The aim of this part of the work was to locate the biaxial strain in its plane for which the mean nearest-neighbour distance of Ti2BrN2F (single layer) equals 2.1255 Å within a tolerance of 0.0005 Å. The calculations were carried out with PET-OMat-S in UPET 0.3.1. Since runs are possible only at 0, +0.5, +1 and +1.5 %, the answer is restricted to these values.

At 0 %, the initial run gives 2.1164 Å. It is known that stretching a crystal usually moves its atoms apart. As the current result was too low, this pointed to +1 % as the next setting, and the run there gave 2.1234 Å. From a linear estimate through the previous two runs, the target should lie at about +1.30 %. The closest setting that can be used is +1.5 %, and it gives 2.1258 Å. This is close enough to the target of 2.1255 Å to fall within the tolerance, which ended the search.

For completeness, every run discussed in this section is collected in the following table, arranged in the order in which it was carried out.

| strain (%) | mean nearest-neighbour distance (Å) |
|---|---|
| 0 | 2.1164 |
| 1 | 2.1234 |
| 1.5 | 2.1258 |